At what biaxial strain in the (0001) plane does the volume per atom of Ba3Sc2HfO9 (P-3m1) reach 14.78 Å³, to within 0.02 Å³? We answer this with calculations using SevenNet-0 in SevenNet. Only the settings -1, -0.5, 0, +0.5 and +1 % can be computed. Intermediate values are not available.

At 0 % the calculation gives 14.96 Å³. Our value is too high at this stage. Since stretching a crystal usually gives it more volume, the next setting to try is -1 %, and it gives 14.79 Å³. This lies within the tolerance, so we are finished after two runs.